Finding the pressure that gives Ti3VO8 (P-4m2) a set mean nearest-neighbour distance

For Ti3VO8 (P-4m2), the pressure that gives a mean nearest-neighbour distance of 1.939 Å, within 0.002 Å, is sought with RPBE calculations in SIESTA 5.4.2. Runs can be made at 0, 2.5, 5 and 7.5 GPa and at no other settings.

The search starts at 0 GPa and gets 1.950 Å. It is known that pressure usually brings the atoms closer together. With the current value too high, the next setting is 5 GPa, giving 1.934 Å. On a straight line through the last two points, the target lies at about 3.4 GPa. A run at the nearest setting, 2.5 GPa, gives 1.942 Å. No available setting hits 1.939 Å. The results for the neighbours 2.5 GPa and 5 GPa bracket it without either falling within tolerance. The best is 2.5 GPa at 1.942 Å. Linear interpolation estimates about 3.4 GPa.